# Finding the biaxial strain in the (0001) plane that gives AlN (wurtzite) the wanted band gap

Calculations with FLEUR MaX-R8.1 at the PBEsol level are employed to determine the biaxial strain in the (0001) plane at which the band gap of AlN (wurtzite) equals 4.39 eV within 0.04 eV. Only the settings -2, -1, 0, +1 and +2 % are accessible to the calculations, which restricts the comparison to these points.

At 0 %, the initial calculation yields 4.05 eV. This value is too low, and since a single run cannot show which direction to take, a second run is made at −2 %, giving 4.38 eV. The run at −2 %, giving 4.38 eV, satisfies the target, and the search ends after two runs.